Our question is which of 13 crystals that contain carbon has an effective electron mass equal to 0.86 mₑ, within a tolerance of 0.03 mₑ. We answer it by calculating one candidate at a time, with PBE in GPAW. The following table gives the minimum direct gap for every candidate. These values were obtained in earlier calculations.

```
candidate,structure,minimum direct gap (eV)
Al2CS,P3m1,2.173
SiSnC2,R3m,2.123
HfTiC2,R3m,0.356
KCO2,Pbam,2.778
Si2SnC3,Imm2,1.175
SiCO4,P-6m2,5.653
ZrSiC2,R3m,1.032
CaZnC2O6,R-3,4.889
SiSn2CO8,C2,2.524
Si2GeCO8,P3,4.144
KSrCO3F,P-6m2,4.109
Si3PbC4,P3m1,1.111
Si9SnC2,P3,1.175
```

It helps to know a trend seen in earlier results for crystals that contain carbon: a larger minimum direct gap usually comes with a larger effective electron mass. We rely on this trend when picking candidates.

A first calculation is made for SiSnC2. The result is 0.32 mₑ. We are below the target, so we look for a larger minimum direct gap. The choice falls on CaZnC2O6, with 4.889 eV, which gives 1.00 mₑ. A linear estimate from the last two results suggests a minimum direct gap of roughly 4.320 eV. Among those left, Si2GeCO8 is the nearest, at 4.144 eV. Its result is 0.84 mₑ. This crystal therefore meets the target of 0.86 mₑ, and the search is complete. It took three runs.